The task is to find, among 10 films with (11-20) faces, one with an ionisation energy of 5.982 eV to within 0.080 eV. Candidates are calculated one by one with HSE06@PBE in GPAW. Before these calculations, the structures were relaxed with PBEsol.

Values of the band gap from earlier calculations are given for each candidate in the table below.

```
candidate               crystal structure                    film  band gap (eV)
BaZrS3(11-20)                        P3m1                   4.5 Å            3.8
AlInAsP(11-20)                       P3m1                   4.1 Å            2.6
NaLiCl2(11-20)                       R-3m                  11.3 Å            6.0
ZnCd3Se4(11-20)                      P3m1                   8.4 Å            2.5
LiGaO2(11-20)                        R-3m                   5.8 Å            4.2
GeSiC2(11-20)                         R3m         7.9 Å, H-capped            3.1
GaAlSb2(11-20)                       P3m1                   4.3 Å            2.0
GaAlAs2(11-20)                        R3m                  12.1 Å            1.5
Rb3Sr3Se2C3O7F3(11-20)                  –  8 Å, Se at the surface            3.6
Ca2BrN(11-20)                        R-3m                   7.3 Å            2.1
```

Among films with (11-20) faces, a larger band gap has mostly gone with a higher ionisation energy in earlier results, and the choice is guided by this. The first calculation, for Ca2BrN(11-20), yields 3.740 eV. The result falls short of the target. The next candidate is therefore NaLiCl2(11-20), whose band gap is larger at 6.0 eV, and it yields 7.463 eV. A straight line through the last two results puts the target at a band gap of about 4.4 eV. Of the candidates left, LiGaO2(11-20) comes nearest (4.2 eV), and it gives 7.314 eV. The value lies above the target, so AlInAsP(11-20), whose band gap of 2.6 eV is smaller, is calculated next, giving 6.027 eV. This crystal meets the target within the tolerance and is the one sought, found after four runs.